Choice of biaxial strain in the (100) plane for a target minimum optical phonon frequency in Si3Ge (P-4m2)

We look for the biaxial strain in the (100) plane at which Si3Ge (P-4m2) has a minimum optical phonon frequency of 126.7 cm⁻¹, within 0.8 cm⁻¹. The runs use PBE in VASP. Only the following settings are available for calculation: -3, -1.5, 0, +1.5 and +3 %.

At 0 %, the first run yields 124.9 cm⁻¹. The value is too low, and the direction is not yet known. A second run at +3 % gives 129.9 cm⁻¹. A straight line through the last two runs reaches the target at about +1.1 %. The nearest available setting is +1.5 %, which gives 127.0 cm⁻¹. The result lies within the tolerance, and the search stops here, after three runs.